Runs with PET-OMat-S in UPET 0.3.1 determine the biaxial strain in the (010) plane at which GeSnO4 (Pmn2_1) has a volume per atom of 11.361 Å³, within 0.020 Å³. Runs are possible at -1, 0, +1 and +2 % only.

A first run at 0 % returns 11.166 Å³.

The current value is too low. It is known that stretching a crystal usually gives it more volume. This points the search to +2 %, and the run there gives 11.361 Å³. The value falls within the tolerance of the target, which ends the search.